For TaNbAl6 (C2/m), I determine with PBE calculations in GPAW the thickness of a film with (010) faces at which the density of states near the Fermi level comes to 0.44 states/eV per atom within 0.02 states/eV per atom. For this question I was limited to 3.9, 5.8, 7.7 and 9.6 Å.

I begin at 7.7 Å, where I find 0.59 states/eV per atom. This is too high, and a single run does not show which direction to take, so I run a second calculation at 9.6 Å. It gives 0.45 states/eV per atom. This matches the target of 0.44 states/eV per atom within the tolerance, so I stopped the search after two runs.